Which of 11 crystals that contain germanium has a band gap of 0.38 eV, within 0.09 eV, is determined by calculating the band gap of one candidate at a time with TPSS in VASP 6.6.1. The calculations used structures previously relaxed with PBEsol.

The table below gives the known mean atomic mass of every candidate.

| candidate | mean atomic mass (u) |
|---|---|
| Pt2Ge (P6_3/mmc) | 154.3 |
| SiGe (Pmma) | 50.4 |
| TiNiGe (Pnma) | 59.7 |
| Ti2GePbO6 (P4/mmm) | 47.2 |
| ZrHfSiGeO8 (I-4m2) | 41.5 |
| Ge4SnTe5 (Cm) | 104.7 |
| SiGeSnC3 (Cm) | 42.6 |
| ZrTiGe2 (Pmma) | 71.1 |
| MgCdGeSnO6 (R3) | 42.4 |
| YRe2GeC (Cmcm) | 109.2 |
| Si2Ge3Pb (Imm2) | 80.2 |

Within crystals that contain germanium, earlier results associate a higher mean atomic mass mostly with a smaller band gap, which guides the choice.

1. For the first candidate, MgCdGeSnO6, the band gap comes out as 2.16 eV.
2. The result is too high. The next candidate therefore has a higher mean atomic mass: Si2Ge3Pb, at 80.2 u, which gives 0.00 eV.
3. Joining the two latest results by a straight line gives a mean atomic mass of roughly 73.5 u for the target. Among those left, ZrTiGe2, with 71.1 u, lies nearest. Its result is 0.00 eV.
4. The result is too low. The next candidate therefore has a lower mean atomic mass: TiNiGe, at 59.7 u, which gives 0.00 eV.
5. As the result lies below the target, SiGe is chosen next for its lower mean atomic mass of 50.4 u. It yields 0.37 eV.

The result agrees with the target of 0.38 eV within the tolerance, and this crystal is therefore the one that was sought.